Which pressure gives Co4Ni5Cu3 (Pmm2) a lattice parameter c of 10.5003 Å, within 0.0200 Å? Each run is a SevenNet-0 calculation in SevenNet. The available settings are 0, 5, 10, 15 and 20 GPa, and no runs can be made at other values.

At 0 GPa the calculation gives 10.6844 Å. The last result is too high, and pressure usually shortens the lattice parameters. The next run therefore uses 10 GPa and gives 10.4889 Å. That is near enough to 10.5003 Å, so the search ends after two runs. Exactly 10.5003 Å corresponds to about 9.42 GPa, by interpolation.